CuAgO4 (Amm2): locating the pressure that yields a chosen lattice parameter a

Using PBEsol in VASP, runs on CuAgO4 (Amm2) are made at several values of pressure until the lattice parameter a comes to 4.182 Å, within 0.009 Å. Only the settings 0, 2.5, 5 and 7.5 GPa were available for the calculations.

The first run, at 2.5 GPa, gave 4.205 Å. The present result is too high, and because pressure usually shortens the lattice parameters, the appropriate side of the range is clear. The next run, at 5 GPa, returned 4.162 Å. The target of 4.182 Å is bracketed by the results for 2.5 GPa and 5 GPa, which are neighbours among the available settings. Both miss the tolerance, so no setting is accepted. The result for 5 GPa is the closest, at 4.162 Å. By linear interpolation the target would be reached at about 3.8 GPa.